Among 11 crystals of space group P4/mmm, one is sought whose transverse speed of sound lies within 0.080 km/s of 2.399 km/s. Each candidate is calculated in turn with LDA in the unnamed code. The table below lists the volume per atom of each candidate, taken from earlier calculations.

| candidate | volume per atom (Å³) |
|---|---|
| HfTiN2 | 10.2 |
| SrSn2PbO6 | 13.1 |
| SrCaSn2O6 | 12.8 |
| FeNiPt2 | 12.8 |
| Ge2SnPbSe4 | 24.1 |
| CoNiPt4 | 13.3 |
| CdAg | 17.4 |
| GeSnPb2Se4 | 25.7 |
| Na2TaNbO6 | 12.0 |
| Cs2TaNbO6 | 13.4 |
| NiCu2Hg | 12.7 |

Earlier results for crystals of space group P4/mmm show that those with a larger volume per atom mostly have a lower transverse speed of sound. This guides the choice of candidates.

Cs2TaNbO6 is calculated first, giving a transverse speed of sound of 4.064 km/s. Since the value lies above the target, Ge2SnPbSe4 is chosen for its larger volume per atom of 24.1 Å³. Its result is 2.417 km/s. This crystal meets the target of 2.399 km/s, which concludes the search after two runs.